In this example we search for a value of the biaxial strain in the (001) plane. At that value, the mean nearest-neighbour distance of KNaVF6 (F-43m) should be 2.0161 Å, give or take 0.0003 Å. We use PBEsol in GPAW for every run. Only the following settings can be chosen for a run: -2, -1, 0, +1 and +2 %.

We begin at +1 %. The first run gives 2.0168 Å.

The current value is too high. Here the physics helps, since stretching a crystal usually moves its atoms apart. The next setting is therefore 0 %. It gives 2.0161 Å.

The result is close enough to the target of 2.0161 Å. We can stop the search now.